The task was to find the pressure at which the lattice parameter a of ZrHf3O8 (R-3m) reached 3.5653 Å, within 0.0030 Å. This was determined with MACE-MPA-0+D3(BJ) calculations in MACE. Only the settings 0, 5, 10 and 15 GPa were available for runs.

At 0 GPa, the initial run yielded 3.5858 Å. It was known that pressure usually shortens the lattice parameters. As the current value was too high, the search moved to 5 GPa, which gave 3.5635 Å. That value lay within the tolerance, and the search was closed. Interpolated between the runs, exactly 3.5653 Å would have been reached at about 4.60 GPa.